# A target surface energy among films with (001) faces that contain tungsten

Target: a surface energy of 3.452 J/m², within 0.100 J/m², among 17 films with (001) faces that contain tungsten. Candidates were calculated one by one with PET-MAD-S 1.6 in UPET.

The mean nearest-neighbour distance of each candidate is already known from earlier calculations:

| candidate | crystal structure | film | mean nearest-neighbour distance (Å) |
|---|---|---|---|
| WSi2(001) | I4/mmm | 15.6 Å | 2.57 |
| MgWO4(001) | P2/c | 4.9 Å | 1.80 |
| WPbS4(001) | I4_1/a | 7.8 Å | 2.30 |
| TiW(001) | P2_1/m | 20.5 Å | 2.67 |
| W(001) | Pm-3n | 3.1 Å | 2.44 |
| NbW(001) | P2_1/m | 10.6 Å | 2.67 |
| NbWSi4(001) | I4_1/amd | 4.0 Å | 2.51 |
| Ti2WGe6(001) | C222 | 20.1 Å | 2.61 |
| W3Mo2Si10(001) | C2/m | 14.8 Å | 2.55 |
| SrWO4(001) | I4_1/a | 11.8 Å | 1.91 |
| WMoC(001) | P2_1/c | 12.2 Å | 2.08 |
| BaWO4(001) | I4_1/a | 6.5 Å | 1.93 |
| WPbO4(001) | I4_1/a | 8.9 Å | 1.91 |
| ReW2(001) | Fmmm | 13.3 Å | 2.66 |
| Ti2WSi6(001) | C222 | 12.9 Å | 2.54 |
| TaW2(001) | Fmmm | 6.7 Å | 2.74 |
| ZnWO4(001) | P2/c | 5.0 Å | 1.80 |

Going by earlier results for films with (001) faces that contain tungsten, candidates with a larger mean nearest-neighbour distance should mostly have a higher surface energy, so the choice is made on that basis.

We began with WPbO4(001), which gives 0.377 J/m².

Too low. A larger mean nearest-neighbour distance should help, so TiW(001) (2.67 Å) comes next, giving 2.706 J/m².

The value is too low, so the next candidate, TaW2(001), has a larger mean nearest-neighbour distance (2.74 Å). It yields 3.521 J/m².

This is the crystal sought, so the search ends here.